## Choosing the pressure for a wanted volume per atom of SnH20Se2C8Cl4 (P2_1/c)

Target: a volume per atom of 11.185 Å³ for SnH20Se2C8Cl4 (P2_1/c), within 0.060 Å³. The pressure is varied in r2SCAN+D3(BJ) runs with the unnamed plane-wave code. Settings are limited to 0, 0.5, 1 and 2 GPa.

The search starts at 0 GPa, which gives 11.653 Å³.

Pressure lowers the volume per atom. With the current value too high, the next setting is 0.5 GPa, which yields 11.218 Å³. This is within tolerance of the target, so the search ends.